In this part we want to find the biaxial strain in the (010) plane at which the minimum direct gap of TaNO (P2_1/c) reaches 2.073 eV, within 0.010 eV. To answer this we ran calculations with LDA in VASP 6.6.1. The runs were limited to -0.8, 0, +0.8 and +1.6 %, so no other settings were available to us.

The run at 0 % comes out at 2.045 eV. This is too low, and one run cannot tell us which way to go, so we tried -0.8 % next. It gives 1.914 eV.

We went in the wrong direction there. Switching to the other side, at +0.8 %, gives 2.118 eV. We could not find a setting that hits 2.073 eV within the tolerance. It sits between the results of the neighbouring settings 0 % and +0.8 %. Of these, 0 % comes closest with 2.045 eV. Drawing a straight line between them suggests the target would be reached at about +0.31 %.